## Share of Pb replaced by Sn and the density of CsPbBr3 (cubic perovskite)

Using VASP with r2SCAN, runs for CsPbBr3 (cubic perovskite) at different values of share of Pb replaced by Sn are made until the density comes within 0.020 g/cm³ of 4.255 g/cm³. We can run at 0, 25, 50, 75 and 100 %, with nothing in between.

A first run is made at 100 % and gives 4.123 g/cm³. Undershoot on run one, taken at the limit of the settings. Moving inward to 50 %, the value is 4.367 g/cm³. Fitting a straight line to the last pair of runs points to about 73 %. At 75 %, the nearest setting on offer, the result is 4.247 g/cm³. That is within tolerance, so the search stops here.